At which biaxial strain in the (001) plane does the volume per atom of AlB5N6 (Cm) come to 6.70 Å³, within 0.02 Å³? The question is addressed by calculations with LDA, carried out in VASP 6.6.1. Runs can be carried out at 0, +0.8, +1.6 and +2.4 %, and at no other settings.

Starting at 0 %, the calculation returns 6.47 Å³. Given that stretching a crystal usually gives it more volume, and that the present value is too low, the setting +1.6 % follows. Its result is 6.65 Å³. According to a linear estimate from the last two runs, the target lies at about +2.04 %. A run at the nearest available setting, +2.4 %, gives 6.73 Å³. The target 6.70 Å³ falls between the results for +1.6 % and +2.4 %, which are adjacent settings. Both miss the tolerance. Closest: +2.4 %, at 6.73 Å³. A straight line between the two results crosses the target near +2.10 %.